### Finding the strain along [001] under uniaxial stress at which Na4TiP2O9 (Cmme) attains a chosen maximum zone-centre phonon frequency without LO shift

The aim here is to find at which strain along [001] under uniaxial stress the maximum zone-centre phonon frequency without LO shift of Na4TiP2O9 (Cmme) comes to 1139.4 cm⁻¹, within 0.6 cm⁻¹. I answer this with PET-OMAD-S calculations in UPET. Calculations can be carried out only at the following settings: -1, 0, +1 and +2 %.

I started the search at +1 %, which gave 1143.5 cm⁻¹.

The result is too high, but one point cannot show the direction of change, so I added a run at +2 %. This gave 1139.4 cm⁻¹. This is close enough to 1139.4 cm⁻¹ to fall within the tolerance, so no further runs were needed.